I used MACE-MPA-0 in MACE 0.3.16 to find which of 12 crystals that contain zirconium reaches a formation energy of −0.90 eV/atom. The tolerance was 0.10 eV/atom, and each run covered one candidate.

I looked up the volume per atom for each candidate in earlier calculations. The table below lists them.

| candidate | structure | volume per atom (Å³) |
|---|---|---|
| ZrHfSiB | P4/mmm | 16.856 |
| ZrTiCu2 | Cm | 16.078 |
| ZrHfSi2 | Pmc2_1 | 17.295 |
| CaLu2ZrCu4 | R-3m | 19.762 |
| ZrVS4 | Pc | 18.178 |
| CaZrO3 | Cm | 13.499 |
| Zr3TiO8 | P2/m | 12.651 |
| ZrSn3Se2S6 | Cm | 25.150 |
| ZrFe6SiGe5 | P-6m2 | 13.579 |
| Zr2CN | P4/nmm | 12.705 |
| Zr2HfO6 | P-3m1 | 11.254 |
| Zr2Ge2SO | P4mm | 16.182 |

For crystals that contain zirconium, earlier results link the two properties. Those with a larger volume per atom mostly have a higher formation energy. I picked candidates on that basis.

1. Zr3TiO8 came first. Its formation energy is −3.38 eV/atom.
2. Too low, so I picked CaLu2ZrCu4, whose volume per atom is larger at 19.762 Å³. Its result is −0.16 eV/atom.
3. A straight line through the last two results puts the target at a volume per atom of about 18.128 Å³. ZrVS4 comes nearest among those left, at 18.178 Å³. It gives −0.99 eV/atom.

That matches the target of −0.90 eV/atom. The search ends with this crystal, after three runs.